Sought: the pressure that gives BaInP (I4_1md) a density of 5.732 g/cm³, within 0.030 g/cm³. All runs were made with PBEsol in VASP. No settings other than 0, 1.5, 3 and 4.5 GPa were considered in the calculations.

The value obtained in the first run, at 0 GPa, is 5.375 g/cm³. The next run used 3 GPa, which gave 5.742 g/cm³. This setting was chosen on the side indicated by physics, since pressure raises the density and the preceding value was too low. The deviation from the target is within the tolerance. The search was therefore closed.